Finding a wanted shear modulus among crystals of four elements

I used PET-OMAD-S in UPET to find which of 15 crystals of four elements reaches a shear modulus of 56 GPa. The tolerance was 4 GPa, and each run covered one candidate.

The mean nearest-neighbour distance of every candidate is already known from earlier calculations. I have listed them below.

| candidate | structure | mean nearest-neighbour distance (Å) |
|---|---|---|
| ZnSnSeC | I2_12_12_1 | 2.20 |
| TaNb2WP4 | R3m | 2.45 |
| HfTiW2O8 | Cmm2 | 1.97 |
| ZnAl2SnN4 | Pm | 1.92 |
| ZrWO4F2 | Pmmm | 1.92 |
| Al2Ga3InN6 | R3 | 1.93 |
| In3B3As2P4 | Cm | 2.12 |
| K3LaY2Te6 | C2/m | 3.18 |
| Hf6TaWC8 | I4/mmm | 2.24 |
| Mg4Ag4Sb3As | P-43m | 2.75 |
| Sc3GaInN5 | Cm | 2.18 |
| HfTiSi2Ge2 | F222 | 2.63 |
| GaAgTeSe | P4/mmm | 2.80 |
| Pb4Te2SeS | C2/m | 3.05 |
| LiAl3Ag2Te6 | P31m | 2.73 |

I went by a trend seen in earlier results for crystals of four elements. Those with a larger mean nearest-neighbour distance mostly have a lower shear modulus.

I started with HfTiW2O8, which gives 97 GPa. The result is above the target. I moved to a crystal with a larger mean nearest-neighbour distance, TaNb2WP4 with 2.45 Å. It comes out at 56 GPa. So this is the crystal that meets 56 GPa.